The aim is to find, among 15 films that contain sulfur, one with an electron affinity of 3.73 eV to within 0.10 eV. I compute the electron affinity for one candidate at a time using LDA in GPAW. All structures were relaxed with PBEsol prior to the calculations reported here. For each candidate, earlier calculations provide the band gap, which I list below.

```
candidate          crystal structure                     film  band gap (eV)
MgCdTeS(11-20)                  P3m1                    8.6 Å           1.77
Sn2TeS(010)                       Cm                    6.4 Å           0.20
GaBSO2(010)                     Ima2                   18.0 Å           1.08
As2Te2S(010)                      Cm                    3.9 Å           1.19
CuInS2(110)                    I-42d                    5.8 Å           0.89
NaHS(100)                          –  11 Å, Na at the surface           2.76
ZnGa2S3O(101)                      –    9 Å, O at the surface           2.23
Zn2SeS(11-20)                    R3m                    7.8 Å           2.06
Zn3SeS2(11-20)                  P3m1                    5.8 Å           2.14
MgCdS2(11-20)                   P3m1                    4.1 Å           2.92
KNa2H3S3(100)                      –   11 Å, K at the surface           2.71
Pb3SeS2(001)                    Immm                   12.7 Å           0.86
AgGaS2(110)                    I-42d                   10.0 Å           1.59
MgZn3Se2S2(11-20)               P3m1                    9.8 Å           2.13
TiSnS4(110)                     Imma                    5.0 Å           0.66
```

In earlier results for films that contain sulfur, candidates with a larger band gap mostly showed a smaller electron affinity. I choose the next candidate accordingly.

The first candidate is MgZn3Se2S2(11-20), for which I obtain 3.92 eV. Too high. A crystal with a larger band gap comes next, namely ZnGa2S3O(101) at 2.23 eV, which gives 4.54 eV. The value for ZnGa2S3O(101) runs against the expected trend, so I cannot rely on the band gap alone. With the result above the target, I move to MgCdS2(11-20), whose band gap of 2.92 eV is larger. The calculation gives 3.81 eV. This crystal is the one sought, as its value is close enough to 3.73 eV to meet the tolerance.